Searching sheets that contain germanium for a chosen minimum direct gap

Here we look for a crystal with a minimum direct gap of 1.91 eV, within 0.04 eV, among 8 sheets that contain germanium. One candidate at a time is calculated with r2SCAN+D3(BJ) using the unnamed code.

From earlier calculations we already know the mean nearest-neighbour distance of each candidate. The table lists them.

| candidate | form | mean nearest-neighbour distance (Å) |
|---|---|---|
| GeSn2Se5S | single layer | 2.5840 |
| GeBiTe3 | 4 layers | 2.6683 |
| GeSnS4 | single layer | 2.2589 |
| TiGeTe6 | single layer | 2.7816 |
| Ge3As2P | 2 layers | 2.3901 |
| GeSbTe3 | 2 layers | 2.6539 |
| InGeTe3 | single layer | 2.6292 |
| GeAsSe | single layer | 2.3892 |

What do earlier results for sheets that contain germanium tell us? Mostly, a larger mean nearest-neighbour distance goes together with a smaller minimum direct gap, and we will let this guide the choice.

First on the list is TiGeTe6, which gives a minimum direct gap of 0.61 eV. Because the result is too low, we choose Ge3As2P, whose mean nearest-neighbour distance of 2.3901 Å is smaller. Its result is 1.35 eV. That falls short, so the next candidate is GeSnS4, with a smaller mean nearest-neighbour distance of 2.2589 Å. Its result is 1.92 eV. That value is close enough to the target of 1.91 eV, and this crystal is the one the search was after. It took three runs.